Among 9 crystals with the cubic perovskite structure, we search for one with an electronic permittivity of 4.169 within 0.200, calculating each candidate separately with PBE in Quantum ESPRESSO 7.5. The calculations used crystal structures that had been relaxed beforehand with PBEsol.

Earlier calculations provide the band gap of each candidate, as listed below.

| candidate | band gap (eV) |
|---|---|
| KZnF3 | 3.8 |
| BaZrO3 | 3.2 |
| CaTiO3 | 2.0 |
| SrHfO3 | 3.9 |
| SrTiO3 | 1.9 |
| CsCdCl3 | 1.8 |
| KTaO3 | 2.2 |
| KMgF3 | 7.4 |
| RbCdF3 | 3.1 |

The next candidate was chosen using a trend from earlier results for crystals with the cubic perovskite structure: a larger band gap mostly goes with a lower electronic permittivity. The first calculation, for BaZrO3, gives 4.865. Since the value is too high, the next candidate is SrHfO3, with a larger band gap of 3.9 eV. Its result is 4.309. The result matches the target of 4.169 within the tolerance, so this crystal is the one sought.